# Searching among crystals of four elements for a target effective hole mass

Out of 10 crystals of four elements, I looked for one with an effective hole mass of 0.55 mₑ, within 0.04 mₑ. Each candidate was calculated in turn using optB88-vdW in CP2K 2026.2. For each of the candidates, the band gap is known from previous calculations. These values are given below.

\begin{tabular}{lrr}
\hline
candidate & structure & band gap (eV) \\
\hline
CsKHCl & P4mm & 2.888 \\
Ca6BiSbN2 & Fm-3m & 0.383 \\
Na2YAuCl6 & Fm-3m & 1.801 \\
Al6Sb3As2P & Cm & 0.464 \\
KLiSn4Cl10 & I422 & 2.855 \\
Zr2PtSnS8 & C2/m & 0.521 \\
CsLuCdS3 & Cmcm & 2.553 \\
ScInAsCl & R3m & 1.405 \\
YAgI2F2 & R3m & 0.638 \\
K2GaInS4 & I-4 & 1.946 \\
\hline
\end{tabular}

Previous results indicate that, for crystals of four elements, those with a larger band gap tend to have a larger effective hole mass as well. I used this to select the candidates.

For the first candidate, Ca6BiSbN2, the effective hole mass is 0.14 mₑ. Since the result is too low, I moved to ScInAsCl, whose band gap is larger at 1.405 eV, and this gives 1.25 mₑ. Based on a straight line through the last two results, the band gap needed is about 0.760 eV. The closest remaining candidate is YAgI2F2 (0.638 eV), giving 0.72 mₑ. A linear estimate based on the last two results suggests a band gap of about 0.392 eV. Of the remaining crystals, Al6Sb3As2P (0.464 eV) lies nearest to this, and its result is 0.21 mₑ. The last two results give a linear estimate of about 0.580 eV for the band gap. Among those left, Zr2PtSnS8 comes nearest at 0.521 eV, and its result is 0.56 mₑ. This lies close enough to the target of 0.55 mₑ, so the search ended with this crystal after five runs.